**Finding a crystal with a chosen minimum direct gap among crystals that contain sulfur**

The aim is to find, among 13 crystals that contain sulfur, one with a minimum direct gap of 4.20 eV within 0.10 eV. Candidates are calculated one at a time with PBE0@PBE in GPAW. The structures used were those relaxed previously with r2SCAN, a separate method. Each candidate's mean atomic mass is known beforehand and given in the table.

| candidate | mean atomic mass (u) |
|---|---|
| KPH2SO3 (Cm) | 19.0 |
| YAgTeS (Pmm2) | 89.1 |
| K2Y2S3O (Pm) | 46.0 |
| HfSnS4 (Imma) | 70.9 |
| Mg3Se2S (P3m1) | 43.8 |
| ZnHgS2 (P3m1) | 82.5 |
| Cd5PbS6 (Cm) | 80.1 |
| BeCd2SeS2 (Imm2) | 62.8 |
| K2S (antifluorite) | 36.8 |
| ZnCd5S6 (Cm) | 68.3 |
| Rb2Y2S3O (Pm) | 57.6 |
| Zr3HfS8 (P-4m2) | 59.1 |
| Cd5SeS4 (Cm) | 76.9 |

Within crystals that contain sulfur, earlier data show that crystals with a higher mean atomic mass mostly have a smaller minimum direct gap. This is used to direct the search.

The calculation for Mg3Se2S, the first candidate, gives a minimum direct gap of 4.34 eV.

The value lies above the target. The next candidate has a higher mean atomic mass: K2Y2S3O, at 46.0 u, which gives 4.15 eV.

This matches the target of 4.20 eV within the tolerance, so the search is complete.